A search among crystals that contain zinc for a wanted density

The question is this. Which of 11 crystals that contain zinc has a density of 4.70 g/cm³, within 0.05 g/cm³? The density is calculated for one candidate at a time, with PBE+D3 in SIESTA. The mean atomic mass requires no new calculation. The table shows it for every candidate.

| candidate | structure | mean atomic mass (u) |
|---|---|---|
| ZnCd3S4 | P-43m | 66.4 |
| Zn3Cd4Te6Se | Cm | 106.5 |
| ZnCdSeS | P3m1 | 72.2 |
| MgZn2CdO4 | P4/mmm | 41.4 |
| MgZnSi2O6 | R3 | 24.2 |
| ZnBeGe2As2P2 | C2 | 53.9 |
| MgZnTe2 | P3m1 | 86.2 |
| MgZnO2 | R3m | 30.4 |
| Mg3Zn4O7 | R3m | 31.9 |
| Zn2SiGeN4 | Pc | 35.9 |
| ZnCdSe2 | Pmc2_1 | 83.9 |

The choice is guided by a trend. For crystals that contain zinc, those with a higher mean atomic mass mostly show a higher density.

The search starts with ZnCdSe2, which gives 5.50 g/cm³. Too high. We move to a lower mean atomic mass and select ZnBeGe2As2P2, with 53.9 u. There the value is 4.43 g/cm³. A straight line through the two latest results suggests a mean atomic mass of about 61.5 u. Since ZnCd3S4 lies nearest, at 66.4 u, it is calculated next. The value is 4.71 g/cm³. The search is complete after three runs. This is the crystal sought.